The shear strain between [1-100] and [11-20] at which SiC (wurtzite) has a band gap of 1.981 eV (tolerance 0.010 eV) is determined from a series of PBEsol calculations with VASP 6.6.1. Calculations are available only at 0, +1.5, +3 and +4.5 %.

At 0 %, the calculation yields 2.116 eV. The value from the first run, taken at the outermost setting, was too high. This left one side of the range open, and +1.5 % was tried next, with the result 2.050 eV. By a linear estimate from the two latest runs, the target lies at about +3.1 %. The run is made at +3 %, the nearest possible setting, and gives 1.980 eV. This meets the target within the tolerance. No further runs were made.